At which pressure does the elastic constant C44 of ScB2 (P6/mmm) reach 207.4 GPa, within 3.0 GPa? Calculations with PET-OMAD-S in UPET 0.3.1 answer this. We are restricted to the settings 0, 5, 10, 15 and 20 GPa, since these are the only ones for which calculations can be run.

The first run, at 10 GPa, gives 200.1 GPa. The value is too low. Since one run alone does not show which way to go, we make a second at 5 GPa, which gives 183.4 GPa. The last step went the wrong way, so the next run is made on the other side, at 15 GPa. It gives 217.2 GPa. No available setting reaches 207.4 GPa within the tolerance. The target lies between the results for the neighbouring settings 10 GPa and 15 GPa, but neither result is close enough. The closer of the two is 10 GPa, with 200.1 GPa. A straight line between the two results reaches the target at about 12.1 GPa.